Using rSCAN in GPAW, the density of states near the Fermi level is calculated candidate by candidate until one of the 14 crystals of space group P-6m2 comes within 0.03 states/eV per atom of 0.22 states/eV per atom. These calculations start from structures that had already been relaxed with rev-vdW-DF2.

For each candidate, the table gives the mean atomic mass, which is known beforehand.

\begin{tabular}{lr}
\hline
candidate & mean atomic mass (u) \\
\hline
ZrSiC2 & 36 \\
NbReTe2S2 & 100 \\
TaMoSe4 & 99 \\
ReMoTe4 & 132 \\
CdSiO2 & 43 \\
MoAsBr & 84 \\
AlBPN & 21 \\
CdSiS2 & 51 \\
RuWP2Br2 & 84 \\
Ga2SbCl & 74 \\
CdSiSe2 & 75 \\
NbPI & 84 \\
ReMoTe2S2 & 100 \\
ReTeSe & 131 \\
\hline
\end{tabular}

The choice of candidates follows a pattern seen in earlier results for crystals of space group P-6m2: a higher mean atomic mass mostly comes with a higher density of states near the Fermi level. The first candidate is ReMoTe4, and its density of states near the Fermi level comes out as 0.31 states/eV per atom. With the result too high, ReTeSe follows, having a lower mean atomic mass of 131 u. It gives 0.92 states/eV per atom. The result for ReTeSe moved away from the target, against the rule of thumb, so mean atomic mass is not all that counts. The search goes on. Since the value is above the target, a candidate with a lower mean atomic mass is chosen: Ga2SbCl, at 74 u. Its result is 0.21 states/eV per atom. This crystal is the one that was looked for, found after three runs.